This search varies the biaxial strain in the (0001) plane for GaInAsP (P3m1) until its band gap comes within 0.01 eV of 0.34 eV. Each run uses r2SCAN+D3(BJ) in VASP. Runs are possible only at 0, +1, +2 and +3 %.

The first run, at 0 %, gives 0.57 eV. The first run sits at an end of the available range, and its value is too high. This leaves settings on one side only. The next run uses +2 % and gives 0.42 eV. By a straight line through the two latest runs, the target falls at about +3.1 %. The closest setting, +3 %, yields 0.34 eV. This lies within the tolerance, so the search ends after three runs.